Using PBE in VASP, we will calculate the effective electron mass of 12 crystals that contain barium one by one until we find one at 0.64 mₑ, allowing a deviation of 0.01 mₑ. One detail to keep in mind is that the crystal structures were relaxed with PBEsol before these calculations were made.

Earlier calculations give the band gap of each candidate, listed in the table below.

\begin{tabular}{lrr}
\hline
candidate & structure & band gap (eV) \\
\hline
Ba3TiSn2O9 & P-3m1 & 2.7 \\
BaTiSO2 & P4/mmm & 0.6 \\
Ba3ZrHf2O9 & P-3m1 & 3.4 \\
BaSrScTaO6 & P4\_2/mmc & 3.2 \\
Ba3HfSn2O9 & P-3m1 & 2.6 \\
BaSrHf2O6 & I-42m & 4.0 \\
Ba2SrTi3O9 & Cmmm & 1.8 \\
BaCaMg4Sb4 & P2/m & 0.7 \\
Ba2TiPbO6 & Amm2 & 0.8 \\
BaSrZr2O6 & I-42m & 3.6 \\
BaTaSbO6 & P312 & 2.8 \\
Ba2ZrPbO6 & Fm-3m & 2.4 \\
\hline
\end{tabular}

For crystals that contain barium, earlier results show a common pattern: when the band gap is larger, the effective electron mass is mostly larger as well. Let's use that to pick candidates.

1. First on the list is BaTaSbO6, which gives an effective electron mass of 0.57 mₑ.
2. That falls short, so the next candidate is Ba3ZrHf2O9, with a larger band gap of 3.4 eV. Its result is 0.47 mₑ.
3. Contrary to expectation, Ba3ZrHf2O9 moved the result away from the target. The band gap alone does not decide the outcome, and the search goes on. Because the result is too low, we choose BaSrHf2O6, whose band gap of 4.0 eV is larger. Its result is 0.64 mₑ.

Here we have found the crystal we wanted, after three runs.